One candidate at a time, the effective electron mass is calculated with SCAN in VASP until one of 9 crystals that contain yttrium gives 0.478 mₑ within 0.030 mₑ. Band gap of each candidate, from earlier calculations:

| candidate | structure | band gap (eV) |
|---|---|---|
| YAlIn2O6 | R3 | 2.9 |
| LuYAl2O6 | P-3m1 | 4.2 |
| YInN2 | R-3m | 2.0 |
| LaYO3 | P3m1 | 4.5 |
| LuYTa2O8 | P2 | 4.5 |
| La2LuYO6 | P3m1 | 4.5 |
| LuYO3 | P3m1 | 4.7 |
| Y2CdS4 | spinel | 1.5 |
| LaYMgO4 | I4mm | 3.2 |

Among crystals that contain yttrium, those with a larger band gap have mostly had a larger effective electron mass in earlier results. The choice follows this trend. First candidate: LaYO3, with an effective electron mass of 1.004 mₑ. A smaller band gap should lower the result. Candidate LaYMgO4 (3.2 eV) gives 0.539 mₑ. A linear estimate through the last two points gives a band gap of about 3.0 eV. Candidate YAlIn2O6 (2.9 eV) is nearest and gives 0.324 mₑ. No crystal found. The results and the search rule place the band gap of the wanted crystal between 2.9 eV and 3.2 eV. None of the remaining untried candidates lies in that interval. Nearest value: 0.539 mₑ, for LaYMgO4.